Nb4Se3S (P-6m2), mean nearest-neighbour distance. Want 2.482 Å, within 0.002 Å. Will scan pressure. HSE12s+SOC calculations in the unnamed code. The available settings are 0, 5, 10 and 15 GPa. Nothing in between can be run.

First calculation at 0 GPa gives 2.528 Å. 10 GPa is next, because pressure usually brings the atoms closer together and the value so far is too high. It gives 2.495 Å. From a straight line through the last two results: about 13.9 GPa. Nearest setting, 15 GPa, gives 2.481 Å. This meets the target of 2.482 Å. Done after three runs.